# Finding the strain along [0001] under uniaxial stress that gives MgAlAu2 (P6_3/mmc) a chosen volume per atom

This section follows a search for the strain along [0001] under uniaxial stress at which the volume per atom of MgAlAu2 (P6_3/mmc) equals 18.081 Å³ within 0.010 Å³, using MACE-MPA-0 in MACE. It is worth keeping in mind that the runs are limited to a fixed set of settings, namely -3, -2, -1 and 0 %.

At 0 %, the starting point, the result is 18.237 Å³. As stretching a crystal usually gives it more volume, and the present value is too high, the search moves towards -2 %. With this setting we obtain 18.087 Å³. With this value inside the tolerance, the search is complete after two runs.